Target for AlGaO3 (R-3): a minimum direct gap of 4.555 eV, within 0.060 eV. I vary the biaxial strain in the (0001) plane and calculate each setting with LDA in SIESTA. I did not relax the structures with the method used for these numbers. They were relaxed with PBEsol first. Runs are possible at -3, -1.5, 0, +1.5 and +3 % only, so I have to work with those points.

First run at 0 %: 4.197 eV.

Too low. With a single run I cannot tell the direction, so I make a second run at −3 %, which gives 4.554 eV.

The result matches the target of 4.555 eV closely enough, so I end the search.